At which thickness of a film with (001) faces does the density of states near the Fermi level of W (bcc) reach 1.88 states/eV per atom, within 0.05 states/eV per atom? Calculations with PBE in PySCF 2.15.1 answer this. All calculations used structures relaxed earlier with LDA. The available settings are limited to 4.7, 7.9, 11 and 14.1 Å.

The search starts at 7.9 Å, with a result of 1.20 states/eV per atom. Too low, with no direction known from one run. A second run at 14.1 Å yields 0.77 states/eV per atom. Wrong direction. The next run, at 4.7 Å on the other side, gives 1.86 states/eV per atom. This is within the tolerance. The search is complete after three runs.

Each run described above appears in the following table, in chronological order.

```
thickness (Å),DOS within 0.2 eV of the Fermi level (states/eV per atom)
7.9,1.20
14.1,0.77
4.7,1.86
```